For MgGeN2 (R-3m), the biaxial strain in the (0001) plane was sought at which the band gap equals 2.511 eV, within 0.020 eV. The answer was obtained from PBEsol calculations in the unnamed code. Runs can only be carried out at the following settings: -2, -1, 0, +1 and +2 %.

The first run, at 0 %, gave 2.381 eV.

Too low a value was obtained, and one run does not show which way to go. A second run at −1 % gave 2.454 eV.

By a linear estimate through the last two runs, about −1.8 % would be needed. At −2 %, the nearest setting available, 2.524 eV was obtained.

This lies within the tolerance, and the search was stopped after three runs.